For SiTe2 (I-42d), the aim is to find the thickness of a film with (110) faces at which the band gap comes to 0.870 eV, within 0.007 eV, using PBEsol calculations in VASP 6.6.1. Within this work, runs are possible at 6.7, 11.1, 15.5 and 20 Å and at no other settings.

Starting at 11.1 Å, the calculation gives 0.957 eV. Since the value is too high and one run alone cannot show the direction, a second run follows at 6.7 Å, giving 1.008 eV. With the last step in the wrong direction, 15.5 Å on the other side comes next, giving 0.915 eV. The last step went the right way but not far enough, so the next run is at 20 Å, further on. It gives 0.868 eV. With this value inside the tolerance, the search is complete after four runs.